## Biaxial strain in the (010) plane as a means of setting the in-plane stress of Mg2Zn3O5 (Imm2)

The following runs, performed with rigid-ion Morse in LAMMPS, seek the biaxial strain in the (010) plane that brings the in-plane stress of Mg2Zn3O5 (Imm2) to 0.9 GPa, with a tolerance of 0.2 GPa. Calculations are available only at the following settings: -1, -0.5, +0.5 and +1 %.

The initial setting is −0.5 %, and the corresponding result is −1.0 GPa.

So far the result is too low. It is known that more stretching needs more tensile stress. The search therefore moves to +1 %, which yields 2.1 GPa.

From the last two runs, a linear estimate puts the target at about +0.42 %. Of the settings available, +0.5 % lies closest, and there the result is 1.0 GPa.

With this result inside the tolerance, the search is complete after three runs.